### A crystal with a set ionisation energy among films that contain phosphorus

Which of 9 films that contain phosphorus has an ionisation energy of 6.1 eV, within 0.1 eV? Ionisation energy is calculated one candidate at a time with PBE+D3 in CP2K 2026.2. Geometries come from an earlier relaxation with PBEsol. Band gap for each candidate, from earlier calculations:

| candidate | crystal structure | film | band gap (eV) |
|---|---|---|---|
| Al2AsP(11-20) | R3m | 7.9 Å | 1.259 |
| Al2BP3(100) | I-4m2 | 7.2 Å | 0.290 |
| In3Sb2P(10-10) | – | 12 Å, P at the surface | 0.421 |
| Al5As2P3(100) | Imm2 | 7.9 Å | 1.346 |
| Al2InP3(11-20) | P3m1 | 4.0 Å | 2.188 |
| Al2PN(11-20) | R3m | 8.6 Å | 0.716 |
| BaLiGaP2(100) | I-4m2 | 4.0 Å | 1.003 |
| Al4InP5(11-20) | R3m | 7.8 Å | 1.387 |
| AlB2PN2(100) | Imm2 | 5.3 Å | 0.412 |

For films that contain phosphorus, earlier results link a larger band gap mostly to a higher ionisation energy, which guides the next choice.

Al4InP5(11-20) first: 5.7 eV.

The result is too low, so Al2InP3(11-20) follows, its band gap larger at 2.188 eV. Result 6.1 eV.

This crystal lies within tolerance of the target, and the search is complete.